# The pressure at which Zn4SeS3 (P3m1) reaches a target volume per atom

We determine the pressure at which Zn4SeS3 (P3m1) has a volume per atom of 20.24 Å³. The tolerance is 0.06 Å³. Calculations use CHGNet 0.3.0 as implemented in the chgnet package. Calculations are available only at 0, 1.5, 3 and 4.5 GPa.

The first run, at 0 GPa, gives 21.02 Å³. The result to date is too high. The next step follows from the fact that pressure lowers the volume per atom. Setting 3 GPa gives 20.23 Å³. This agrees with the target within the tolerance, and the search ends. Between the runs, interpolation gives about 2.96 GPa for exactly 20.24 Å³.